Finding a crystal with a given in-plane Young's modulus among single layers

Which crystal has an in-plane Young's modulus of 62.1 N/m, within 5.0 N/m? There are 12 single layers to choose from. We calculate the in-plane Young's modulus for one at a time, with optB88-vdW in CP2K. Start with what is known. Earlier calculations give the following mean nearest-neighbour distances for the candidates.

| candidate | mean nearest-neighbour distance (Å) |
|---|---|
| ZrS2 | 2.577 |
| IrO2 | 2.025 |
| PbCl2 | 2.953 |
| ZnAlGaP2I2 | 2.418 |
| HfO2 | 2.092 |
| PtO2 | 2.057 |
| TaSeS | 2.528 |
| ZnAl2P2I2 | 2.430 |
| PbI2 | 3.290 |
| WSeS | 2.474 |
| ZrSnS4 | 2.579 |
| PbBr2 | 3.094 |

To choose, we look at earlier results for single layers. There, a lower in-plane Young's modulus mostly goes with a larger mean nearest-neighbour distance.

We start with PbI2. The result is 14.2 N/m.

The value falls short of the target. Next is PbCl2, with a smaller mean nearest-neighbour distance, namely 2.953 Å. The calculation gives 15.7 N/m.

This is too low. So we pick a crystal with a smaller mean nearest-neighbour distance: ZrSnS4, with 2.579 Å. It gives 58.9 N/m.

This crystal meets the target of 62.1 N/m. We stop after three runs.